The question is which of 10 crystals that contain arsenic reaches a minimum direct gap of 1.195 eV, within 0.070 eV. Each candidate is calculated in turn, with G0W0@PBE in VASP. The crystal structures were relaxed beforehand with PBE, a different method.

The table gives the known mean atomic mass of each candidate.

```
candidate	structure	mean atomic mass (u)
AlInAs2	P3m1	73
BAs	zinc blende	43
RuAsP	Pmn2_1	69
Li6AsP	P-6m2	18
AlGaSbAs	P3m1	73
Tl3AsSe2S	Cm	125
GaAlAs2	P-4m2	62
B2SbAs	P3m1	55
Al4AsP3	Amm2	34
GaAl3As4	P-43m	56
```

Earlier results for crystals that contain arsenic show a trend. Those with a higher mean atomic mass mostly have a smaller minimum direct gap. This guides the choice of candidates. First candidate: B2SbAs. Its minimum direct gap comes out at 1.677 eV. Above the target. Next candidate: RuAsP, with a higher mean atomic mass of 69 u. Result: 1.197 eV. This is the crystal we were looking for. No further candidate is needed.